## Finding the strain along [0001] under uniaxial stress that gives ZnTe (P6_3mc) its wanted minimum direct gap

The task: find the strain along [0001] under uniaxial stress that gives ZnTe (P6_3mc) a minimum direct gap of 1.339 eV, within 0.003 eV. We use PBEsol in Quantum ESPRESSO. The available runs use -1, -0.5, 0, +0.5 and +1 %, and nothing lies in between.

We start at 0 % and obtain 1.308 eV. The result lies below the target, and one run leaves the direction open. We therefore calculate at −1 % and find 1.345 eV. The target lies between the results at −1 % and 0 %, so the next run is at −0.5 %, between them. It gives 1.337 eV. The search ends here, since the result matches 1.339 eV within the tolerance. An interpolation between the runs places exactly 1.339 eV at about −0.625 %.